Using r2SCAN+D3(BJ) in VASP, we look for the share of Se replaced by S that brings the lattice parameter a of ZrSn3Se8 (P-3m1) to 7.44 Å, with a tolerance of 0.02 Å. The available settings are limited to 0, 12.5, 62.5, 75 and 100 %.

The first run, at 75 %, gives 7.40 Å.

That is too low, and a single run doesn't tell us which way to go, so a second run is made at 62.5 %. It gives 7.45 Å.

This lies within the tolerance around the target of 7.44 Å, and the search stops after two runs.